We look for the biaxial strain in the (0001) plane at which ZnO (wurtzite) has a volume per atom of 12.331 Å³, within 0.010 Å³, using PW91 calculations in SIESTA 5.4.2. Calculations are available only at the following settings: -0.75, 0, +0.75 and +1.5 %.

The first run, at +1.5 %, gives 12.420 Å³. So far the result is too high. It is known that stretching a crystal usually gives it more volume. The search therefore continues with 0 % and obtains 12.228 Å³.

Drawing a straight line through the last two results puts the target near +0.80 %. At the nearest setting, +0.75 %, the result is 12.329 Å³. The search is complete, since the result now meets the target of 12.331 Å³ within the tolerance. It used three runs.